Screening of crystals of space group I-4m2 that contain carbon for a target bulk modulus

The question is which of 9 crystals of space group I-4m2 that contain carbon has a bulk modulus of 213.97 GPa, within 4.00 GPa. The bulk modulus is calculated for one candidate at a time with PBEsol in the unnamed plane-wave code. Earlier calculations provide the formation energy for all candidates. These values are collected below.

| candidate | formation energy (eV/atom) |
|---|---|
| Nb4CN2 | -0.97 |
| Ti4CN2 | -1.44 |
| Si2GeSnC2 | 0.44 |
| Si4PbC5 | 0.18 |
| WMoC | -0.10 |
| Si4SnC5 | 0.00 |
| Ta2Mo2CN | -0.51 |
| NbVC | -0.36 |
| Si4GeC5 | -0.14 |

For crystals of space group I-4m2 that contain carbon, previous calculations indicate that the bulk modulus is mostly lower where the formation energy is higher. The candidates are selected on this basis.

The first candidate is Ta2Mo2CN, whose bulk modulus comes out as 282.90 GPa.

Too high a result calls for a higher formation energy. The candidate Si4PbC5, at 0.18 eV/atom, gives 192.67 GPa.

A linear estimate from the last two results puts the target near a formation energy of 0.02 eV/atom. The closest remaining candidate is Si4SnC5, with 0.00 eV/atom, which yields 201.76 GPa.

Joining the two most recent results by a straight line indicates a formation energy of about -0.24 eV/atom. Among those left, Si4GeC5 (-0.14 eV/atom) lies nearest and gives 214.56 GPa.

The crystal thus meets the target of 213.97 GPa, and no further candidate is examined.